# Share of Sb replaced by N needed for a target mean nearest-neighbour distance of AlSb (zinc blende)

Task: set the share of Sb replaced by N so that the mean nearest-neighbour distance of AlSb (zinc blende) is 2.16 Å, within 0.04 Å. Method: LDA. Program: CP2K. Only the settings 0, 33.3, 66.7 and 100 % can be computed.

Run 1 is at 0 %. It gives 2.64 Å. The first run used a setting at one end of the range. Its value was too high. Only settings on one side remain. The next run uses 33.3 %. It gives 2.15 Å.

This matches 2.16 Å within the tolerance. The search stops after two runs. Interpolating between runs, the setting for exactly 2.16 Å is about 32.6 %.